### Search for a specified band gap among crystals that contain magnesium

This memo describes a search among 14 crystals that contain magnesium for one with a band gap of 2.34 eV, within 0.10 eV. Candidates are calculated one by one with PBEsol in the unnamed plane-wave code.

The table below lists the formation energy of each candidate, as known from earlier calculations.

\begin{tabular}{lrr}
\hline
candidate & structure & formation energy (eV/atom) \\
\hline
Mg3In2O5F2 & I4/mmm & -1.96 \\
Mg2Be9Ga & P-62m & 0.35 \\
MgZnSn & half-Heusler & -0.12 \\
Mg2Zn2CdS5 & R3m & -1.01 \\
Mg2Zn3SeS4 & R3m & -1.02 \\
MgSiN2 & P3m1 & -0.92 \\
MgCu3O4 & P4/mmm & -1.03 \\
NaMgAlO3 & C2/c & -2.32 \\
CaMg3Se4 & Cm & -1.33 \\
LaMgBN & P4/nmm & -0.71 \\
MgSnN2 & P3m1 & -0.32 \\
Mg3RuC4 & Immm & 0.22 \\
Mg2AlCuSe4 & I-42m & -0.89 \\
Mg5Zn3O8 & R3m & -2.24 \\
\hline
\end{tabular}

Within crystals that contain magnesium, earlier results show a smaller band gap for most of those with a higher formation energy. This serves as a guide in choosing among the candidates. The first candidate is NaMgAlO3, whose band gap comes out as 2.54 eV. The result lies above the target, so Mg5Zn3O8 is taken next because of its higher formation energy of -2.24 eV/atom. It gives 2.37 eV. This crystal meets the target of 2.34 eV within the tolerance and is the one sought.